**Picking a crystal from films with (11-20) faces that contain oxygen by its surface energy**

Which of 8 films with (11-20) faces that contain oxygen had a surface energy of 1.0 J/m², within 0.1 J/m²? To find out, we calculated the surface energy of one candidate at a time, using SevenNet-0+D3(BJ) in SevenNet.

The mean nearest-neighbour distance of each candidate was already known from earlier calculations. We listed these values in the table below.

```
candidate	crystal structure	film	mean nearest-neighbour distance (Å)
NaRhO2(11-20)	R-3m	9.4 Å	2.10
Cs2O(11-20)	R-3m	6.2 Å	2.58
La2SeO2(11-20)	P-3m1	6.1 Å	2.45
LiAlO2(11-20)	R-3m	5.6 Å	1.86
KBrO3(11-20)	R3m	8.9 Å	1.91
Ga2CuAgO4(11-20)	P-6m2	7.5 Å	1.92
AlInCdO4(11-20)	R3m	6.7 Å	1.98
AlGaO3(11-20)	R3c	9.8 Å	1.86
```

We used a trend seen in earlier results for films with (11-20) faces that contain oxygen: those with a larger mean nearest-neighbour distance mostly had a lower surface energy. This guided which candidate we picked.

1. Our first calculation was for LiAlO2(11-20), which gave 2.3 J/m².
2. The last value was too high, so we looked for a larger mean nearest-neighbour distance. With 2.45 Å, La2SeO2(11-20) fit, and it gave 1.0 J/m².

This was the crystal we had been looking for, so the search stopped here.